# A search among crystals that contain indium for a prescribed formation energy

Objective: one of 9 crystals that contain indium with a formation energy of -0.486 eV/atom, to within 0.080 eV/atom. Method: PBE in VASP, one candidate per run. The mean atomic mass of each candidate is known beforehand and listed below.

| candidate | mean atomic mass (u) |
|---|---|
| Ga4InSb5 (R3m) | 100 |
| Y2InNi2 (P4/mbm) | 82 |
| KInBP2HO9 (P-1) | 25 |
| Y4InPd4Bi (P4/m) | 111 |
| InCo12Ni10Si6 (F-43m) | 54 |
| CsRbInAgCl6 (F-43m) | 65 |
| AlGa2In3As6 (P31m) | 80 |
| ScInO3 (C2/m) | 42 |
| ScInS3 (Cm) | 51 |

Previous results for crystals that contain indium establish a tendency for the formation energy to be higher where the mean atomic mass is higher. The search makes use of this.

1. The first candidate, Ga4InSb5, gives a formation energy of -0.136 eV/atom.
2. Since the result is too high, the next candidate has a lower mean atomic mass. Y2InNi2, with 82 u, gives -0.514 eV/atom.

This crystal is therefore identified as the one sought, and no further candidates are examined.